### Exercise: finding a target formation energy among crystals that contain molybdenum

Which of 11 crystals that contain molybdenum has a formation energy of -1.01 eV/atom, to within 0.03 eV/atom? The formation energy is calculated for one candidate at a time, with PBE+D3(BJ) in GPAW. The table below lists the volume per atom of every candidate, taken from earlier calculations.

| candidate | structure | volume per atom (Å³) |
|---|---|---|
| ZrMoS4 | Cm | 18.8 |
| VW2MoS8 | P-6m2 | 17.1 |
| TiWMo2Te8 | Pm | 24.0 |
| ReW2MoS8 | Pm | 17.7 |
| MoSnSe3S | Cm | 21.9 |
| PtMoSe4 | P-6m2 | 20.0 |
| PtMoS4 | P-6m2 | 17.9 |
| HfMoTeS3 | P3m1 | 20.4 |
| MoSnS4 | P-6m2 | 19.4 |
| MoS2 | R3m | 17.2 |
| WMo3Se5S3 | Pm | 18.8 |

For crystals that contain molybdenum, previous calculations suggest that the volume per atom and the formation energy tend to rise together. We choose the next candidate on that basis.

First, MoSnSe3S is calculated, giving a formation energy of -0.32 eV/atom.

Since the value is too high, we try MoS2, whose volume per atom is smaller at 17.2 Å³. The result is -1.02 eV/atom.

This is the crystal we were looking for, so the search stops here.